## A crystal of the required surface energy among films that contain tin

Out of 9 films that contain tin, the aim was to find one with a surface energy of 0.726 J/m², allowing 0.030 J/m². Candidates were calculated one after another with CHGNet 0.3.0 in the chgnet package.

From earlier calculations, the mean nearest-neighbour distance was available for all candidates, as shown here.

| candidate | crystal structure | film | mean nearest-neighbour distance (Å) |
|---|---|---|---|
| SnSiO4(010) | Cmmm | 6.4 Å | 1.849 |
| Na2CoSnO4(010) | C2/m | 7.9 Å | 2.102 |
| Fe3Sn(110) | Fm-3m | 4.2 Å | 2.458 |
| WSn2(0001) | P6_222 | 5.0 Å | 2.695 |
| GeSn3C2(11-20) | P3m1 | 5.7 Å | 2.084 |
| SnSe(110) | rock salt | 6.3 Å | 2.909 |
| MgSnO3(11-20) | R-3 | 5.3 Å | 2.021 |
| TiCo2Sn(110) | Heusler | 8.5 Å | 2.430 |
| Cs2SnCl6(100) | Fm-3m | 15.2 Å | 2.745 |

Among films that contain tin, earlier results showed that the surface energy was mostly lower where the mean nearest-neighbour distance was larger. The search followed this trend.

1. We began with SnSe(110) and obtained 0.157 J/m².
2. Since the value was below the target, the search moved to a smaller mean nearest-neighbour distance with TiCo2Sn(110), at 2.430 Å, which gave 0.623 J/m².
3. The value lay below the target, so the search moved to a smaller mean nearest-neighbour distance. For Na2CoSnO4(010), with 2.102 Å, the calculation gave 0.720 J/m².

This crystal fell within the tolerance, so the search was complete after three runs.